Finding the share of Hf replaced by Nb that gives HfTe2 (CdI2 type) the wanted mean nearest-neighbour distance

So here's the problem: for HfTe2 (CdI2 type), what share of Hf replaced by Nb gives a mean nearest-neighbour distance of 2.8014 Å, to within 0.0040 Å? We'll work it out with r2SCAN+D3(BJ) calculations in GPAW. Runs exist for 0, 33.3, 66.7 and 100 %. Those are the only settings we can pick from.

The first run, at 66.7 %, gives 2.8111 Å. The result is too high. To find out which direction helps, we make a second run at 0 %, which comes out at 2.8779 Å. That moved us the wrong way, so we try 100 %, on the other side, and get 2.7905 Å. The search stops with no setting found. The two neighbours 66.7 % and 100 % bracket the target, 2.8014 Å, but both results are outside the tolerance. We report 66.7 % as the closest, at 2.8111 Å, and note that a straight line between the two results reaches the target at about 82 %.